What pressure brings the density of Sb4Te3S3 (Immm) to 6.57 g/cm³, within 0.04 g/cm³? This was settled by calculations with LDA, using VASP 6.6.1. Runs can only be carried out at the following settings: 0, 2, 4 and 8 GPa.

A first run was made at 0 GPa and gave 6.26 g/cm³. The run so far gave a value that is too low, and pressure raises the density. This points towards 2 GPa, which was run next and gave 6.48 g/cm³. This moved toward the target but not far enough, and the next run was made further on, at 4 GPa. It gave 6.68 g/cm³. Neither 2 GPa nor 4 GPa gives a result within the tolerance, although the target of 6.57 g/cm³ lies between their results and no available setting lies between them. The closest value, 6.48 g/cm³, was obtained with 2 GPa. The target would be reached at about 2.9 GPa on a straight line between the two.